Suppose we need the maximum zone-centre vibration frequency of FeCo2Ni5 (Pm) to be 267 cm⁻¹, within 3 cm⁻¹. We find the share of Ni replaced by Pd that achieves this by calculating with EAM in LAMMPS at one setting after another. The calculations can only be run at the following settings: 0, 40, 60, 80 and 100 %.

We begin at 100 % and obtain 249 cm⁻¹. With the starting setting at one extreme and its result too low, the remaining options all lay in one direction. Following that direction, 80 % was run next and gave 262 cm⁻¹. The last step went the right way, but not far enough, so we go further, to 60 %. This gives 269 cm⁻¹. The value is within the tolerance, which completes the search after three runs.